## Going through crystals of space group P4mm that contain silicon to hit a chosen density

The question is which of 12 crystals of space group P4mm that contain silicon reaches a density of 6.854 g/cm³, give or take 0.200 g/cm³. Each candidate gets its own PBE calculation in VASP.

We start from the mean atomic mass of each candidate, which is already known:

```json
[
  {"candidate": "Cs3PtSi", "mean atomic mass (u)": 124.38},
  {"candidate": "Si3N2", "mean atomic mass (u)": 22.45},
  {"candidate": "KSi3I", "mean atomic mass (u)": 50.05},
  {"candidate": "Na2Ta2AlSi", "mean atomic mass (u)": 77.16},
  {"candidate": "SiP7", "mean atomic mass (u)": 30.61},
  {"candidate": "Ti2Si3", "mean atomic mass (u)": 36.00},
  {"candidate": "NiPtSi2", "mean atomic mass (u)": 77.49},
  {"candidate": "KSiH", "mean atomic mass (u)": 22.73},
  {"candidate": "Ti3PdSi", "mean atomic mass (u)": 55.62},
  {"candidate": "ScSiS3", "mean atomic mass (u)": 33.84},
  {"candidate": "Si2SnB3", "mean atomic mass (u)": 34.55},
  {"candidate": "Ca3Si2N", "mean atomic mass (u)": 31.74}
]
```

Here's a helpful pattern: among crystals of space group P4mm that contain silicon, the mean atomic mass and the density tend to rise together. A higher mean atomic mass mostly means a higher density.

Our first calculation is for SiP7, and it gives 2.726 g/cm³.

This is too low. A crystal with a higher mean atomic mass is next. This is Na2Ta2AlSi, with a mean atomic mass of 77.16 u. It gives 6.922 g/cm³.

That's within the tolerance of the target, so we have found our crystal.